We look for the pressure at which Y2Al2SiGe (Amm2) has a density of 4.82 g/cm³, within 0.03 g/cm³. The runs use PBEsol in CP2K 2026.2. The set of settings for which results can be obtained is limited to 0, 4, 8 and 16 GPa.

A first calculation at 8 GPa returns 5.02 g/cm³.

The current result is too high. It is known that pressure raises the density. The search therefore moves to 0 GPa, which yields 4.64 g/cm³.

The linear estimate from the last two runs is about 3.8 GPa. The next run is at the nearest setting, 4 GPa, and gives 4.84 g/cm³.

The deviation from the target 4.82 g/cm³ is within the tolerance. The search ends here.